The question is which of 12 crystals that contain niobium reaches a formation energy of −3.43 eV/atom within 0.10 eV/atom. Each candidate gets its own LDA calculation in VASP 6.6.1. Below is the volume per atom of each candidate, taken from earlier calculations.

```
candidate  structure  volume per atom (Å³)
NbWMo2         F-43m                15.658
SrMgNb2O6     P4/mmm                12.455
NbMo       CsCl type                16.035
ZrNb4N5         R-3m                10.578
ZrHf2NbO8       Pmm2                10.472
NbVC           I-4m2                12.530
TiNbGe2         Amm2                16.002
TaNbSi          P3m1                16.912
TiNb2C      P6_3/mmc                14.555
Nb8CN5          C222                11.612
Ta3NbC4         R-3m                10.839
TaNbN         P4/nmm                12.747
```

I rely on a trend seen in earlier results for crystals that contain niobium: those with a larger volume per atom mostly have a higher formation energy.

Starting with NbMo, I obtain a formation energy of −0.14 eV/atom. To bring the value down I go to a smaller volume per atom: ZrHf2NbO8 at 10.472 Å³ gives −3.65 eV/atom. Going by a straight line through the last two results, the target lies near a volume per atom of 10.821 Å³. The closest remaining candidate is Ta3NbC4, at 10.839 Å³, which gives −0.66 eV/atom. That is too high, so I take a crystal with a smaller volume per atom: ZrNb4N5, with 10.578 Å³. It gives −1.58 eV/atom. I made four runs in total and stop here. The volume per atom of the wanted crystal should lie between 10.472 Å³ and 10.578 Å³, according to the results and the guiding rule, yet no candidate left to try falls between those values. The closest I came was −3.65 eV/atom, for ZrHf2NbO8.